Which of 12 crystals of space group F-43m that contain germanium has a mean nearest-neighbour distance of 2.6476 Å, within 0.0400 Å? We calculated the mean nearest-neighbour distance with PET-MAD-S 1.6 in UPET 0.3.1, one candidate at a time. Below, each candidate is listed together with its known mean atomic mass.

| candidate | mean atomic mass (u) |
|---|---|
| Li2AuGe | 70.9 |
| Si8Ge7C | 46.6 |
| Na2CdGe | 57.8 |
| TlAgGeF6 | 55.4 |
| CsNaGeBr6 | 78.7 |
| CsNaGeH6 | 26.1 |
| LiCd2Ge | 76.1 |
| CsNaGeF6 | 38.1 |
| GeSn14C | 109.2 |
| LiTlGeF6 | 44.2 |
| SiGe5N8 | 35.9 |
| CsNaGeCl6 | 49.0 |

Earlier results for crystals of space group F-43m that contain germanium show that those with a higher mean atomic mass mostly have a larger mean nearest-neighbour distance. This trend was used to guide the choice among the candidates.

The search started with TlAgGeF6, whose mean nearest-neighbour distance comes out as 2.0088 Å.

With the value below the target, the search moved to LiCd2Ge, a crystal with a higher mean atomic mass (76.1 u), which gives 2.9369 Å.

A straight line through the two most recent results meets the target at a mean atomic mass near 69.6 u. The nearest remaining candidate, Li2AuGe with 70.9 u, gives 2.6739 Å.

This agrees with the target of 2.6476 Å within the tolerance, so this crystal is the one sought, identified after three runs.